Which of these 11 crystals with the cubic perovskite structure has a mean nearest-neighbour distance of 2.1816 Å? We accept anything within 0.0400 Å and check candidates one by one with SevenNet-0 calculations in SevenNet. To guide the choice we have the mean atomic mass for all candidates, as listed here.

```
candidate  mean atomic mass (u)
TlPbI3                   158.46
CsNiF3                    49.72
LaCuO3                    50.09
LaMnO3                    48.37
RuPbO3                    71.25
ZrSnO3                    51.59
RbNiF3                    40.23
RbGeBr3                   79.56
TiGeO3                    33.70
SrGeO3                    41.65
RbSbO3                    51.05
```

Earlier results give a useful rule for crystals with the cubic perovskite structure: where the mean atomic mass is higher, the mean nearest-neighbour distance is mostly larger as well. We let this guide the choice.

Our first choice is TlPbI3, and we get 3.4162 Å.

The result exceeds the target, so a lower mean atomic mass is needed. RbSbO3 has 51.05 u and gives 2.2142 Å.

That settles it: this is the crystal we were looking for, found after two runs.